Which of the films that contain silicon has the wanted work function

I wanted one of 15 films that contain silicon with a work function of 4.879 eV, within 0.080 eV. The candidates were calculated one by one with PBE in Quantum ESPRESSO 7.5.

Here is the mean nearest-neighbour distance for each candidate, taken from earlier calculations:

```json
[
  {"candidate": "SrCaSi2(001)", "crystal structure": "–", "film": "8 Å, Sr at the surface", "mean nearest-neighbour distance (Å)": 2.7536},
  {"candidate": "CoSi(001)", "crystal structure": "P2_13", "film": "6.7 Å", "mean nearest-neighbour distance (Å)": 2.3043},
  {"candidate": "CoNiSiGe(100)", "crystal structure": "P2_1", "film": "4.6 Å", "mean nearest-neighbour distance (Å)": 2.3589},
  {"candidate": "Co3NiSi4(100)", "crystal structure": "P2_1", "film": "8.9 Å", "mean nearest-neighbour distance (Å)": 2.2648},
  {"candidate": "TiSi(010)", "crystal structure": "Pnma", "film": "11.0 Å", "mean nearest-neighbour distance (Å)": 2.4619},
  {"candidate": "VSi(010)", "crystal structure": "Amm2", "film": "6.0 Å", "mean nearest-neighbour distance (Å)": 2.4598},
  {"candidate": "Ti2SiGe(010)", "crystal structure": "C2/m", "film": "3.7 Å", "mean nearest-neighbour distance (Å)": 2.6254},
  {"candidate": "YVSi2(110)", "crystal structure": "Pmc2_1", "film": "9.2 Å", "mean nearest-neighbour distance (Å)": 2.5213},
  {"candidate": "MoSi3C4(11-20)", "crystal structure": "P3m1", "film": "4.7 Å", "mean nearest-neighbour distance (Å)": 1.8392},
  {"candidate": "Pd2SiGe(001)", "crystal structure": "P2_1/m", "film": "6.3 Å", "mean nearest-neighbour distance (Å)": 2.4545},
  {"candidate": "RuSi(110)", "crystal structure": "CsCl type", "film": "8.3 Å", "mean nearest-neighbour distance (Å)": 2.4906},
  {"candidate": "MnCoSi(100)", "crystal structure": "Pnma", "film": "5.7 Å", "mean nearest-neighbour distance (Å)": 2.3009},
  {"candidate": "HfTiSi2(010)", "crystal structure": "Pmc2_1", "film": "15.4 Å", "mean nearest-neighbour distance (Å)": 2.5234},
  {"candidate": "NbWSi4(010)", "crystal structure": "Cmmm", "film": "12.1 Å", "mean nearest-neighbour distance (Å)": 2.5722},
  {"candidate": "SrSi2(110)", "crystal structure": "I4_1/amd", "film": "4.7 Å", "mean nearest-neighbour distance (Å)": 2.6163}
]
```

What helps here is that, in earlier results for films that contain silicon, a larger mean nearest-neighbour distance has mostly come with a smaller work function. So the mean nearest-neighbour distance can guide which one to check.

Starting with YVSi2(110), the calculated work function is 3.919 eV.

Too low. Moving to a smaller mean nearest-neighbour distance, the next candidate is Co3NiSi4(100) (2.2648 Å), which gives 4.791 eV.

Too low means going to a smaller mean nearest-neighbour distance. For MoSi3C4(11-20) (mean nearest-neighbour distance 1.8392 Å) the result is 4.839 eV.

It's within the tolerance, so this is the one. Total: three runs.